Setting the band gap of Ti4PdPt3Sn4 (P-43m) by varying the shear strain between [110] and [001]

At which shear strain between [110] and [001] does the band gap of Ti4PdPt3Sn4 (P-43m) reach 1.023 eV, within 0.010 eV? Calculations with HSE06 in VASP answer this. All calculations start from structures that had been relaxed with r2SCAN. Runs can only be done at 0, +2.25, +4.5 and +6.75 %. Nothing in between is available.

The search begins at 0 %, with a result of 1.090 eV. With the first run at an extreme setting giving too high a value, there was only one way to go, and +4.5 % was run next, giving 0.956 eV.

A straight line through the two latest runs crosses the target at about +2.3 %. The run at +2.25 %, nearest to this, gives 1.026 eV. That is close enough to the target of 1.023 eV, so the search stops here after three runs.